## Ga2InAs3 (I-4m2): the biaxial strain in the (001) plane that gives the wanted maximum zone-centre phonon frequency without LO shift

For Ga2InAs3 (I-4m2), the biaxial strain in the (001) plane giving a maximum zone-centre phonon frequency without LO shift of 263.07 cm⁻¹ (within 0.80 cm⁻¹) is determined by a series of PBE+D3(BJ) runs in SIESTA. Calculations are available for -1.2, 0, +1.2 and +2.4 % only.

At +2.4 %, the first run yields 246.41 cm⁻¹. A value that is too low was obtained in the first run, which used the extreme setting. Only one side is therefore left, and 0 % is run next, giving 254.75 cm⁻¹. The last step went the right way but not far enough, so -1.2 %, further on, is tried next. It gives 262.91 cm⁻¹. The target of 263.07 cm⁻¹ is met at -1.2 %, with 262.91 cm⁻¹, after three runs.